### Biaxial strain in the (0001) plane as a control on the maximum zone-centre phonon frequency without LO shift of AlInCu2O4 (P-3m1)

At which biaxial strain in the (0001) plane does the maximum zone-centre phonon frequency without LO shift of AlInCu2O4 (P-3m1) come to 748.4 cm⁻¹, within 0.7 cm⁻¹? Calculations with PBE+D3(BJ) in SIESTA are used to answer this. The available settings were limited to -2.4, -1.6, -0.8 and 0 %.

The search begins at -0.8 %, with a result of 743.8 cm⁻¹. Since the value is below the target and a single run gives no direction, a second run follows at -2.4 %, giving 752.9 cm⁻¹.

From a linear estimate through the last two runs, the target lies near -1.61 %, so the next run is at -1.6 %, the closest setting available. It gives 748.2 cm⁻¹. That result lies close enough to 748.4 cm⁻¹, so no further run is needed.